The question is which shear strain between [110] and [001] gives Pd (fcc) a mean nearest-neighbour distance of 2.7297 Å, within 0.0020 Å. It is answered by calculations with EAM, carried out in LAMMPS. Calculations are available only at the following settings: 0, +1.12, +2.25 and +3.38 %.

The first setting tried is 0 %, and the value there is 2.7509 Å. The search proceeds to +1.12 % and obtains 2.7400 Å. This follows from the first run, made at the edge of the range, having returned too high a value, which left only one side to explore. The last two runs, joined by a straight line, point to about +2.2 %. The nearest setting that can be used is +2.25 %, giving 2.7290 Å. The result agrees with the target of 2.7297 Å within the tolerance, so the search stops here.